**Screening crystals that contain chlorine by maximum atomic spin moment**

The question was which of 10 crystals that contain chlorine has a maximum atomic spin moment of 3.9 μB, within 0.1 μB. I calculated the maximum atomic spin moment one candidate at a time with PBE in VASP.

From calculations done before, the density of states near the Fermi level of each candidate is as follows:

| candidate | structure | DOS within 0.2 eV of the Fermi level (states/eV per atom) |
|---|---|---|
| Cs2MoBr3Cl3 | R3m | 0.7 |
| Fe2PCl | P-4m2 | 0.8 |
| CsCoCl3 | P6_3/mmc | 0.8 |
| Ni4HCl | P2/m | 1.2 |
| Mn2In2N3Cl3 | P-6m2 | 0.2 |
| MnCrTl2Cl6 | P4/mmm | 0.1 |
| K2MnAuCl6 | P-3m1 | 0.5 |
| MnTl2CoCl6 | P-3m1 | 0.7 |
| Cs2MnAuCl6 | P-3m1 | 0.5 |
| Mn2NCl | R-3m | 0.6 |

For crystals that contain chlorine, previous results suggest that the density of states near the Fermi level and the maximum atomic spin moment mostly move in opposite directions. Candidates with a higher density of states near the Fermi level should therefore have a smaller maximum atomic spin moment, and I chose on that basis.

I started with CsCoCl3, which gave 2.5 μB. That is too low, so the next candidate needed a lower density of states near the Fermi level: K2MnAuCl6, with 0.5 states/eV per atom. It gave 4.0 μB. That puts it within the tolerance, so I stopped the search with this crystal.